A crystal with a set minimum direct gap among crystals that contain copper

Goal: find among 9 crystals that contain copper one with a minimum direct gap of 0.97 eV within 0.09 eV. Candidates are calculated one after another using mBJ in VASP 6.6.1. The input structures had been relaxed with PBE first.

The table lists the mean atomic mass of all candidates, known beforehand.

| candidate | structure | mean atomic mass (u) |
|---|---|---|
| Cu2PbO2 | C2/c | 73.3 |
| InCuTeS | I2_12_12_1 | 84.5 |
| SrCuF3 | P2/m | 41.6 |
| GaInCu2O4 | P-3m1 | 47.0 |
| MgCuF3 | P2/m | 29.0 |
| CuAgCl2 | P4/mmm | 60.6 |
| GaCuSe2 | I-42d | 72.8 |
| GaInCu2Se4 | I-4 | 78.4 |
| Cu2H2SO | Pm | 29.5 |

The search relies on earlier results for crystals that contain copper. In these, the minimum direct gap is mostly smaller where the mean atomic mass is higher. InCuTeS is calculated first. It gives 0.41 eV. The result is below the target. GaCuSe2 has a lower mean atomic mass (72.8 u) and is tried next. It gives 0.83 eV. The value is too low, so the search moves to a lower mean atomic mass. CuAgCl2 has 60.6 u, and its result is 1.73 eV. No crystal found. Expected mean atomic mass: between 60.6 u and 72.8 u, going by the results and the rule used to guide the search. No candidate left to try lies in that interval. Best result was GaCuSe2, with 0.83 eV.